Search over pressure for a target lattice parameter b of Ga2InP3 (Imm2)

Runs with PBEsol in Quantum ESPRESSO 7.5 were carried out on Ga2InP3 (Imm2) to find the pressure that gives a lattice parameter b of 11.493 Å, within 0.020 Å. Calculations can be carried out only at the following settings: 0, 2, 4 and 8 GPa.

A first run was made at 2 GPa, giving 11.734 Å. Because pressure usually shortens the lattice parameters, a value that is too high indicates on which side the next setting should lie. The run is therefore made with 4 GPa. It gives 11.649 Å. According to a straight line through the last two points, the target lies at about 7.7 GPa. A run at the nearest setting, 8 GPa, yielded 11.500 Å. The tolerance is met, so the search is ended here.